**Pressure needed to reach a target minimum optical phonon frequency in GeO2 (rutile)**

Using PBE in the unnamed plane-wave code, we determine at which pressure the minimum optical phonon frequency of GeO2 (rutile) comes to 120.57 cm⁻¹, within 2.00 cm⁻¹. The runs were limited to 0, 5, 10 and 15 GPa, and any answer has to be chosen from among these settings.

At 10 GPa, the starting point, the result is 131.57 cm⁻¹. Too high so far. A second point is needed to see the direction, and the run at 5 GPa gives 141.97 cm⁻¹.

From the last two runs, a linear estimate places the target at roughly 15.3 GPa. The next run is at 15 GPa, the closest available setting, and yields 119.88 cm⁻¹. This is close enough to 120.57 cm⁻¹ to stop, after three runs in total.